The search covers 11 crystals of space group Pm. Sought: a Young's modulus of 46 GPa within 2 GPa, calculated with PET-OMat-S+D3(BJ) in UPET, one candidate per run.

Volume per atom of each candidate, from earlier calculations:

| candidate | volume per atom (Å³) |
|---|---|
| WMoTe2Se2 | 22.50 |
| Al4SbAsP2 | 22.92 |
| BiSb3Te6 | 32.45 |
| In4TeSe2S | 30.26 |
| W3MoTe2Se6 | 21.23 |
| Bi2Sb2Te3Se3 | 30.23 |
| In4SbAsP2 | 28.60 |
| W3MoTe2Se4S2 | 20.49 |
| Zn3Cd3Te4S2 | 28.08 |
| Ga4SbAsP2 | 22.94 |
| Hf2TeSeS2 | 24.30 |

For crystals of space group Pm, volume per atom and Young's modulus have mostly moved in opposite directions in earlier results: a larger volume per atom, a lower Young's modulus. Candidates are picked accordingly.

Run 1: Ga4SbAsP2. Result 97 GPa. A larger volume per atom should lower the result. Candidate In4TeSe2S (30.26 Å³) gives 34 GPa. A straight line through the last two results puts the target at a volume per atom of about 28.87 Å³. Nearest among those left: In4SbAsP2 (28.60 Å³), giving 65 GPa. From a linear estimate the target lies at a volume per atom of about 29.62 Å³. Bi2Sb2Te3Se3, with 30.23 Å³, comes nearest of those left and gives 46 GPa. Bi2Sb2Te3Se3 meets the target with 46 GPa, after four runs.